Here we look for a pressure that brings the lattice parameter a of Ti3Co3Si2Ge (P-62m) to 5.861 Å. The tolerance is 0.006 Å. The runs use PBEsol in VASP. Pick from 0, 3, 6 and 12 GPa. Those are the only settings we can run.

We start at 0 GPa. The result is 5.975 Å.

The last value was too high. Since pressure usually shortens the lattice parameters, the right move is toward 3 GPa. The result there is 5.944 Å.

A straight line through the last two points meets the target at roughly 11.0 GPa. So we try 12 GPa next. The result is 5.864 Å.

Target met: 12 GPa gives 5.864 Å. In total we made three runs.